A search through crystals of space group Pmc2_1 for a wanted minimum optical phonon frequency

The question in this part is which of 11 crystals of space group Pmc2_1 has a minimum optical phonon frequency of 95 cm⁻¹, within 3 cm⁻¹, where the minimum optical phonon frequency is calculated for one candidate at a time with PBEsol in Quantum ESPRESSO 7.5.

The volume per atom of each candidate is already known from earlier calculations and is listed in the table below.

| candidate | volume per atom (Å³) |
|---|---|
| InBPN | 13.599 |
| ZnGeO2 | 14.971 |
| HfSiC2 | 12.507 |
| InAlN2 | 12.719 |
| TaNbO5 | 17.189 |
| AgHS | 16.459 |
| LiTeH | 22.227 |
| LiHS | 15.200 |
| CaF2 | 13.944 |
| GaInN2 | 13.245 |
| WSiC2 | 10.923 |

The choice of candidates was guided by earlier results for crystals of space group Pmc2_1, which show that those with a larger volume per atom mostly have a lower minimum optical phonon frequency. Starting with ZnGeO2, the minimum optical phonon frequency comes out as 59 cm⁻¹. This is too low, so the next candidate should have a smaller volume per atom: WSiC2, with a volume per atom of 10.923 Å³, which gives 96 cm⁻¹. Since this result lies within the tolerance, this crystal is the one being looked for, and the search was complete after two runs.